Calculations with PBEsol in the unnamed plane-wave code are used to determine the pressure at which the width of the top valence band of GaAs (Pm-3n) equals 1.87 eV, within 0.02 eV. Runs can be performed at -1, 0, 0.3, 0.7, 1.5, 5, 7.5 and 10 GPa, and at no other setting.

A first calculation at 0 GPa gives 1.66 eV. The result falls short of the target. To establish the direction, a second run is made at 1.5 GPa. It gives 1.73 eV.

A linear estimate based on the last two runs points to about 4.50 GPa, and the nearest available setting, 5 GPa, yields 1.88 eV. This is within the tolerance, and the search was stopped after three runs.